Which of the crystals that contain manganese has the mean nearest-neighbour distance we want

Which of 10 crystals that contain manganese has a mean nearest-neighbour distance of 2.225 Å, within 0.010 Å? To find out, we run PBEsol+U calculations in SIESTA, one candidate per run. Already known for each candidate is its mean atomic mass, shown below.

```
candidate  structure  mean atomic mass (u)
MnF2          rutile                 30.98
TiMnO3           R3c                 30.16
MnO             R-3m                 35.47
Ti2MnNiO6         R3                 30.54
MnF2        P4_2/mnm                 30.98
KMnTlF4         I4mm                 53.49
Li2MnO2        P-3m1                 20.16
RbKMnF4         I4mm                 36.50
CsKMnF4         I4mm                 43.28
KNaMnF4         I4mm                 27.57
```

Because earlier results for crystals that contain manganese show a higher mean atomic mass mostly paired with a larger mean nearest-neighbour distance, the mean atomic mass guides which candidate to try.

Starting with MnF2 (P4_2/mnm), we get a mean nearest-neighbour distance of 2.104 Å. This undershoots. The search turns to MnO, whose mean atomic mass is higher at 35.47 u. The result is 2.224 Å. Here we have it: this crystal is the one we wanted.